## A search through crystals that contain carbon for a wanted value of elastic constant C11

The task is to find, among 13 crystals that contain carbon, one whose elastic constant C11 is 309.09 GPa to within 20.00 GPa. Each candidate is calculated in turn with GFN1-xTB in tblite 0.8.0.

The table below lists the mean nearest-neighbour distance for each candidate, taken from earlier calculations.

```
candidate	structure	mean nearest-neighbour distance (Å)
SiC2	P3m1	1.7144
LiZnC12	P6/mmm	1.6378
Ti2C	Fd-3m	2.1284
TiSi3C4	P3m1	1.9219
HfV3C4	Pm-3m	2.1251
LiHgC12	P6/mmm	1.6677
Si3Ge3SnC	R3m	2.2069
V4C3N	Pm-3m	2.0529
Si5PbC6	P3m1	1.9417
Si5SnC6	R3	1.9315
TiSi4C5	I-4m2	1.9240
ZrSi3Ge3C	P3m1	2.2725
GeC	wurtzite	2.0046
```

We can be guided by a trend seen before in crystals that contain carbon: those with a larger mean nearest-neighbour distance mostly have a lower elastic constant C11. The first candidate is ZrSi3Ge3C, and its elastic constant C11 comes out as 144.62 GPa. Too low. We therefore choose V4C3N, whose mean nearest-neighbour distance is smaller (2.0529 Å), and find 394.84 GPa. The linear estimate from the last two results is a mean nearest-neighbour distance of about 2.1282 Å. We take Ti2C, whose mean nearest-neighbour distance of 2.1284 Å is nearest, and obtain 305.08 GPa. Since this crystal meets the target, the search is finished after three runs.